At which pressure does the mean nearest-neighbour distance of WSiO5 (I4mm) come to 1.716 Å, within 0.001 Å? This was determined from PBE calculations in VASP 6.6.1. Only the settings 0, 1.5, 3 and 6 GPa are accessible in the present set of runs.

A first calculation at 0 GPa results in 1.728 Å.

At this stage the result was too high. It is known that pressure usually brings the atoms closer together, so 1.5 GPa was chosen next, giving 1.722 Å.

The linear estimate from the last two runs is about 3.0 GPa. Choosing the nearest setting, 3 GPa, gives 1.716 Å.

Since this result is within the tolerance, no further runs were needed. In total, the search took three runs.